We used MACE with MACE-MPA-0 to work out which share of P replaced by As gave LiZnP (half-Heusler) a lattice parameter a of 5.867 Å, allowing 0.010 Å either way. Only the settings 0, 25, 50, 75 and 100 % are admissible for the calculations.

At 75 %, the starting point, the calculation gave 5.925 Å.
The value was above the target, but a single point did not show the direction, so we tried 100 % next and got 5.987 Å.
Joining the last two results with a straight line pointed to about 52 % for the target. The run at 50 %, the nearest available setting, gave 5.866 Å.
That fell inside the tolerance, and we were done after three runs.